The volume per atom of RbClO4 (F-43m) should come to 20.60 Å³ (tolerance 0.04 Å³). The biaxial strain in the (001) plane is varied, and each setting is calculated with PBE in Quantum ESPRESSO 7.5. Calculations are limited to -1.2, 0, +1.2 and +2.4 %.

Starting at 0 %, the calculation gives 20.00 Å³. Current value too low. As stretching a crystal usually gives it more volume, +1.2 % is the setting to try now. It gives 20.30 Å³.

A straight line through the last two runs reaches the target at about +2.4 %. The nearest available setting is +2.4 %, which gives 20.60 Å³. Close enough to 20.60 Å³. Stopped after three runs.